For SnPbO2 (single layer), we look for the biaxial strain in its plane at which the film height equals 2.360 Å within a tolerance of 0.006 Å. The answer is found by running PBE calculations in GPAW 26.7.0 at several settings. Calculations in this data set can be run only at 0, +1, +2 and +4 %, and no intermediate settings are available.

A first calculation at 0 % returns 2.385 Å. The search began at one end of the settings, where the result turned out too high. Only one direction was left open after that, and the following run, at +1 %, gave 2.357 Å. As this lies within the tolerance of the target, the search ended at this point.